The search covers 11 crystals that contain oxygen and looks for a maximum zone-centre phonon frequency without LO shift of 690.1 cm⁻¹ within 20.0 cm⁻¹. Each candidate is calculated in turn with SevenNet-0 in SevenNet 0.13.0.

The following mean nearest-neighbour distances come from earlier calculations on the candidates.

```
candidate,structure,mean nearest-neighbour distance (Å)
Sc2HfPbO6,P4/mmm,2.15
NbSeO,Cmmm,2.22
Pr2VCrO6,P4/mmm,2.12
SrZrRu2O6,Fm-3m,2.13
Rb3K3Ag2O2,P-4m2,2.95
Sr3ZrOsO7,I4mm,2.17
Zr2AgSbO6,P4/mmm,2.22
PbSO4,Pmn2_1,1.66
HfSiGeSnO8,Imm2,1.88
La2LuAlO6,P3m1,2.17
Ca2WTeO8,I-4,1.95
```

In earlier results on crystals that contain oxygen, mean nearest-neighbour distances and maximum zone-centre phonon frequencies without LO shift mostly move in opposite directions, a larger mean nearest-neighbour distance going with a lower maximum zone-centre phonon frequency without LO shift. The search relies on this. SrZrRu2O6 comes first and gives 710.4 cm⁻¹. Too high. A candidate with a larger mean nearest-neighbour distance is next, Sr3ZrOsO7 (2.17 Å), which gives 676.2 cm⁻¹. This crystal is the one sought, and the search ends.